Mean nearest-neighbour distance of ZrTaNbN3 (Imm2) and the biaxial strain in the (001) plane required for a given value

Calculations with PET-OMAD-S in UPET are carried out at several values of the biaxial strain in the (001) plane until the mean nearest-neighbour distance of ZrTaNbN3 (Imm2) lies within 0.001 Å of 2.190 Å. The available runs are limited to the settings -1.2, 0, +1.2 and +2.4 %.

Starting at 0 %, one obtains 2.182 Å. It is known that stretching a crystal usually moves its atoms apart. With the current value too low, the appropriate next setting is therefore +1.2 %, giving 2.190 Å. The result meets the target within the tolerance, and the search stops here, after two runs.